Target maximum zone-centre phonon frequency without LO shift among crystals that contain potassium

The search covers 10 crystals that contain potassium and looks for a maximum zone-centre phonon frequency without LO shift of 209 cm⁻¹ within 10 cm⁻¹. Each candidate is calculated in turn with PBEsol in SIESTA. From earlier calculations, the candidates have the following values of mean nearest-neighbour distance:

```
candidate          mean nearest-neighbour distance (Å)
CsKBr2 (P-3m1)                                   3.371
KZn2Ga (F-43m)                                   2.978
KI (rock salt)                                   3.497
KSnP (P6_3mc)                                    2.827
K2AgAs (P6_3/mmc)                                3.050
KCu4O3 (P4/mmm)                                  2.161
KLiTe (P4/nmm)                                   3.059
KInF4 (I-4m2)                                    2.122
KLi4Ag3S4 (P-43m)                                2.584
KAu3Se2 (P-3m1)                                  2.683
```

Within crystals that contain potassium, candidates with a larger mean nearest-neighbour distance have mostly shown a lower maximum zone-centre phonon frequency without LO shift in earlier results, which directs the selection.

Run 1: KCu4O3, giving 442 cm⁻¹. The result lies above the target, so the search moves to a larger mean nearest-neighbour distance. KZn2Ga, at 2.978 Å, gives 209 cm⁻¹. The search stops here, since this crystal matches 209 cm⁻¹.